In-plane stress of HfMoN2 (P-3m1) as a function of biaxial strain in the (11-20) plane

For HfMoN2 (P-3m1), the biaxial strain in the (11-20) plane that gives an in-plane stress of -13.98 GPa within 1.00 GPa is determined with PBE, using VASP 6.6.1. Runs are possible only at the following settings: -2, -1, +1 and +2 %.

The initial calculation is performed at +2 % and yields 12.07 GPa.
Because more stretching needs more tensile stress, and the value so far is too high, the search was moved to +1 %. A value of 6.21 GPa was found.
A straight line through the last two runs reaches the target at about -2.4 %. The nearest available setting, -2 %, gives -13.32 GPa.
The result is close enough to -13.98 GPa, so the search is ended. In total, three runs were made.

All runs are reported below in the sequence in which they were performed.

```
strain (%)  in-plane stress (GPa)
2                           12.07
1                            6.21
-2                         -13.32
```